This section searches 9 crystals of three elements for an effective electron mass of 0.622 mₑ within 0.030 mₑ. Each candidate is calculated in turn with revPBE in Quantum ESPRESSO. Before these calculations, the crystal structures are relaxed with PBEsol. The table below collects the minimum direct gap of every candidate from earlier calculations.

```
candidate  structure  minimum direct gap (eV)
ZnHgS2          P3m1                      0.6
HfSiC2          P3m1                      1.0
Tl2SnSe3         P-1                      0.8
BeHgS2          P3m1                      0.9
BaPS3         P2_1/c                      3.2
BaPTe3        P2_1/c                      1.1
TiSiO4          Cmmm                      1.2
Sc2SO2      P6_3/mmc                      2.8
Ga5InN6           Cm                      1.4
```

Among crystals of three elements, a larger minimum direct gap mostly goes with a larger effective electron mass, according to earlier results. The search uses this to pick the next candidate.

1. We calculate BaPS3 first and obtain 1.229 mₑ.
2. To bring the result down, we take a crystal with a smaller minimum direct gap, namely TiSiO4 at 1.2 eV. Its result is 0.865 mₑ.
3. We continue with ZnHgS2, whose minimum direct gap is smaller at 0.6 eV, because the last result is too high. This yields 0.092 mₑ.
4. From a linear estimate through the last two results, the target lies at a minimum direct gap of about 1.0 eV. The closest remaining crystal, HfSiC2 (1.0 eV), gives 0.604 mₑ.

With this value within the tolerance, the search has found its crystal after four runs.